This part asks at which pressure the volume per atom of Li2Te (antifluorite) comes to 20.04 Å³, with a tolerance of 0.10 Å³. To answer this, calculations were run with PET-OMat-S in UPET. Calculations can only be carried out at the following settings: 0, 1.5, 3 and 4.5 GPa.

At 0 GPa, the first calculation gives 23.00 Å³. Because pressure lowers the volume per atom, and the value at this point is too high, it makes sense to move to 3 GPa. This run gave 20.87 Å³. Following a straight line through the last two points, the target should be reached at about 4.2 GPa. At 4.5 GPa, the closest setting available, the result is 20.09 Å³. This is within the tolerance of the target, so the search ends here.